The aim was to identify the biaxial strain in the (001) plane at which TaV2CN2 (Amm2) has a volume per atom of 9.54 Å³, within 0.02 Å³. To this end, PBE calculations were carried out with VASP 6.6.1. No runs are possible at settings other than -2.4, -1.6, -0.8 and 0 %.

A first run at -1.6 % gave 9.44 Å³. The value obtained so far was too low. Since stretching a crystal usually gives it more volume, the search moved to -0.8 %, which gave 9.55 Å³.

The target of 9.54 Å³ is thus met within the tolerance, and the search was concluded after two runs. Exactly 9.54 Å³ would be reached at approximately -0.873 %, as estimated by interpolation between the runs.